## Crystals that contain barium screened for a target Debye temperature

There are 13 crystals that contain barium to choose from. The aim is a Debye temperature of 415 K, within 10 K. Candidates are calculated one after the other with MACE-MPA-0 in MACE.

Each candidate's mean nearest-neighbour distance is available from earlier calculations. These values appear in the table that follows.

```
candidate            mean nearest-neighbour distance (Å)
BaSrCuO3 (C2/m)                                   2.1980
BaCuRuAs2 (I-4m2)                                 2.6487
BaTe (rock salt)                                  3.5413
BaZrAl4SiGe3 (Pm)                                 2.6056
BaSnSO2 (P4/mmm)                                  2.3955
BaYAu2O5 (P4/mmm)                                 2.2486
BaSrHf2O6 (Pmm2)                                  2.2480
Ba2CaSn3O9 (P4/mmm)                               2.2312
Ba4Se3S (Pm-3m)                                   3.3108
BaSrZrRuO6 (F-43m)                                2.2013
BaAl2PbO6 (P4/mmm)                                2.0859
BaCaTa2O6 (Fm-3m)                                 2.2069
BaMgC2O6 (R-3m)                                   1.5453
```

The choice is guided by a trend. For crystals that contain barium, those with a larger mean nearest-neighbour distance mostly show a lower Debye temperature. The starting candidate is BaAl2PbO6. The value obtained is 394 K. This is too low. The next candidate should have a smaller mean nearest-neighbour distance. We take BaMgC2O6, with a mean nearest-neighbour distance of 1.5453 Å. It gives 422 K. This is the crystal we were looking for.